## Locating a target ionisation energy among single layers

Which of 12 single layers has an ionisation energy of 8.19 eV, within 0.10 eV, was determined by calculating the ionisation energy of the candidates one by one with r2SCAN+D3(BJ) in GPAW.

The following table lists the candidates together with their band gap, taken from earlier calculations.

```
candidate  band gap (eV)
SiP2                 1.7
HfTeSe               0.2
TiS3                 0.5
SnSe2                1.1
Hf4Se3S5             1.2
PbF4                 3.6
AlClO                7.0
AsPO4                5.0
Mg4I5Br3             4.4
VF4                  1.2
ZrSn3Se8             0.6
PbI2                 3.0
```

For single layers, earlier results indicate that the ionisation energy is mostly higher when the band gap is larger. This relation was applied in selecting the candidates.

A value of 5.58 eV was obtained for the first candidate, TiS3. The value being below the target, the next candidate was Mg4I5Br3, which has a larger band gap (4.4 eV). It gave 6.77 eV. As the value was too low, AlClO was taken next because of its larger band gap of 7.0 eV. A value of 8.23 eV was obtained. Since this result lies within the tolerance, the search was concluded with this crystal.